**Matching a prescribed mean nearest-neighbour distance within a set of crystals that contain tungsten**

Which of 15 crystals that contain tungsten has a mean nearest-neighbour distance of 2.7351 Å, within 0.0300 Å? We calculate mean nearest-neighbour distance for one candidate at a time, at the PET-MAD-S 1.6 level with UPET.

The mean atomic mass of each candidate is already known and listed below.

| candidate | structure | mean atomic mass (u) |
|---|---|---|
| K2ZrWS6 | P4/mmm | 54.6 |
| Al5CuW2 | P4/mmm | 70.8 |
| Ti3WO8 | P2/m | 38.0 |
| PtRhW6 | P4/mmm | 175.1 |
| NbW2Mo2 | Fmmm | 130.5 |
| Ba2CaWO6 | Fm-3m | 59.5 |
| NbW2Mo3 | Cmm2 | 124.7 |
| TiTaVWC2 | Pm | 81.3 |
| NbWMoSi6 | Fmm2 | 60.1 |
| HfWMo2N4 | P2/m | 76.3 |
| Ta2W2MoN5 | P3m1 | 89.6 |
| TiWC | Cmmm | 81.2 |
| TaWC2 | R-3m | 97.2 |
| W3Si5Ge | Cm | 85.0 |
| TiWCN | P3m1 | 64.4 |

Among crystals that contain tungsten, a higher mean atomic mass has mostly gone with a larger mean nearest-neighbour distance in earlier results. The choice of candidates follows this trend. For K2ZrWS6, the first candidate, the calculated mean nearest-neighbour distance is 2.5969 Å. A higher mean atomic mass is needed, and Al5CuW2 (70.8 u) is calculated next, returning 2.6640 Å. Next comes Ta2W2MoN5, whose mean atomic mass of 89.6 u is closest to the linear estimate of 88.0 u. Its result is 2.1749 Å. For Ta2W2MoN5, the value departs from the target despite the guidance from mean atomic mass. Other factors evidently matter, and the search goes on. Since the value is too low, PtRhW6 is tried next, having a higher mean atomic mass of 175.1 u. It yields 2.7873 Å. A lower mean atomic mass is needed, and NbW2Mo3 (124.7 u) is calculated next, returning 2.7303 Å. Matching the target of 2.7351 Å, this crystal is the one sought, found after five runs.